Unnamed-code calculations with r2SCAN+D3(BJ) guide the search. The target is an electronic permittivity of 2.941 for GeO2 (P3_121), within 0.008. We vary the biaxial strain in the (0001) plane. Only a fixed set of settings is available: -3, -1.5, 0, +1.5 and +3 %.

Run one uses 0 % and yields 2.980.

The value is too high. One run does not show which way to go, so we try +1.5 %. It gives 2.940. The result is within the tolerance, so no further run is needed.